Target: an elastic constant C13 of 28.0 GPa ± 3.0 GPa, sought among 10 crystals with the wurtzite structure. Each candidate is a separate LDA calculation in CP2K 2026.2.

Values of formation energy from earlier calculations are listed for every candidate below.

```
candidate,formation energy (eV/atom)
GaN,-0.81
AlP,-0.63
ZnO,-1.64
GaSb,-0.14
AlAs,-0.50
CdS,-0.67
SiGe,0.04
ZnSe,-0.68
AlN,-1.79
AlSb,-0.19
```

The choice was guided by earlier results for crystals with the wurtzite structure: where the formation energy is higher, the elastic constant C13 is mostly lower.

The search begins with GaN, whose elastic constant C13 comes out at 98.6 GPa.

As the result exceeds the target, the next candidate has a higher formation energy. GaSb (-0.14 eV/atom) yields 23.4 GPa.

Taking the last two results as points on a straight line places the target at a formation energy near -0.18 eV/atom. With -0.19 eV/atom, AlSb is the nearest remaining candidate. It gives 27.0 GPa.

This crystal is therefore the one sought, and the search ends here.